Here I determine the biaxial strain in the (001) plane at which LaAu (Cmcm) reaches a density of 10.04 g/cm³, within 0.01 g/cm³, by calculation with PET-OMat-S in UPET. I can only carry out calculations at -1, -0.5, 0, +0.5 and +1 % and at no other setting.

A first run at +0.5 % yields 9.94 g/cm³. The result is too low. I know that stretching a crystal usually lowers its density, so the next setting is 0 %. It gives 9.98 g/cm³.

Still not far enough. I move on to -0.5 % and obtain 10.03 g/cm³. With this I have met the target of 10.04 g/cm³ after three runs.